Finding a target ionisation energy among films with (100) faces

Finding which of the 15 films with (100) faces has an ionisation energy of 4.33 eV, within 0.10 eV, meant calculating the candidates one after the other, which I did with HSE06 in VASP 6.6.1. The crystal structures themselves had been relaxed beforehand with r2SCAN.

The table below lists the band gap of each candidate, taken from earlier calculations.

| candidate | crystal structure | film | band gap (eV) |
|---|---|---|---|
| Sc2O3(100) | C2/m | 11.3 Å | 5.5 |
| Zn2AgBO4(100) | I-42m | 9.5 Å | 2.1 |
| Y4ScAs5(100) | I4/m | 9.0 Å | 0.4 |
| Sc5InN6(100) | C2/m | 6.8 Å | 1.9 |
| GaInSb2(100) | Pmn2_1 | 8.9 Å | 1.3 |
| AlInP2(100) | Pmn2_1 | 6.0 Å | 1.9 |
| Sc2GeTe4(100) | I-4m2 | 5.9 Å | 1.4 |
| Ga2InSb3(100) | I-4m2 | 4.4 Å | 1.4 |
| PbSe2(100) | I4/mcm | 6.4 Å | 0.4 |
| SnPb2Se3(100) | Immm | 8.5 Å | 1.5 |
| AlGa4Sb5(100) | Imm2 | 6.5 Å | 0.6 |
| Ga2InSbAs2(100) | Imm2 | 6.3 Å | 0.8 |
| InCd2CuS4(100) | I-42m | 11.3 Å | 1.9 |
| Ge(100) | P4_32_12 | 14.8 Å, H-capped | 1.5 |
| Zn5TeS4(100) | I-4m2 | 7.8 Å | 2.4 |

The choice was guided by earlier results for films with (100) faces, where those with a larger band gap mostly also have a higher ionisation energy.

To begin with I took Ga2InSbAs2(100), which gave 5.16 eV. Since the result was above the target, I moved to Y4ScAs5(100), with a smaller band gap of 0.4 eV, and got 4.29 eV. This is therefore the crystal the search was meant to find, reached after two runs.